Sequential HSE06@PBE calculations in GPAW are used to identify, among 10 crystals of space group I2_12_12_1, a crystal with a minimum direct gap of 2.80 eV within 0.08 eV. Crystal structures were relaxed beforehand with PBE.

For guidance, the already known mean atomic mass of the candidates is tabulated below.

```
candidate  mean atomic mass (u)
InAgAsCl                     83
LiGaAsCl                     47
ZnGeAsP                      61
ZrSeS                        67
ZnSnAsP                      72
MgZnGeO4                     32
SnSeS                        77
InAgSeS                      83
LiInTeSe                     82
GeSeS                        61
```

Earlier results for crystals of space group I2_12_12_1 show that a higher mean atomic mass mostly accompanies a smaller minimum direct gap. This trend guides the choice of candidates.

For MgZnGeO4, the first candidate, the calculated minimum direct gap is 4.25 eV.

This is above the target, so the next candidate has a higher mean atomic mass: GeSeS, with a mean atomic mass of 61 u. It gives 2.85 eV.

With this result, the crystal matching the target of 2.80 eV is found.